AgTe3 (Im-3m): adjusting share of Te replaced by Se to reach a target mean nearest-neighbour distance

This search concerns AgTe3 (Im-3m): which share of Te replaced by Se gives a mean nearest-neighbour distance of 2.8778 Å, within 0.0100 Å? Each run is a PET-OMAD-S calculation in UPET 0.3.1. The settings available for the runs are 0, 33.3, 66.7 and 100 %, and no others.

Run one is at 0 %. It gives 3.0136 Å. The value from the first run, made at the extreme setting, is too high. With only one direction left, we take 33.3 % next. The result is 2.8775 Å.

With 2.8775 Å at 33.3 %, the target is met. In total we needed two runs. For exactly 2.8778 Å, interpolation between the runs suggests a setting of about 33.2 %.